At which share of Ga replaced by In does the lattice parameter a of Ga2S3 (Cc) reach 11.3639 Å, within 0.0300 Å? To answer this I ran calculations with PET-OMat-S+D3(BJ) in UPET. The calculations can only be carried out at 0, 25, 50 and 75 %, so the answer is limited to these settings.

I began at 50 %, which gave 11.4619 Å. This value is too high. As one run does not show which way to go, I tried 75 % next, which gave 11.5896 Å. A linear estimate from the last two runs places the target at about 31 %. I ran the nearest available setting, 25 %, and obtained 11.3572 Å. With this result the target is met within the tolerance, after three runs.

All runs referred to so far appear in the table below, in the sequence in which they were performed.

```
share replaced (%)    a (Å)
50                  11.4619
75                  11.5896
25                  11.3572
```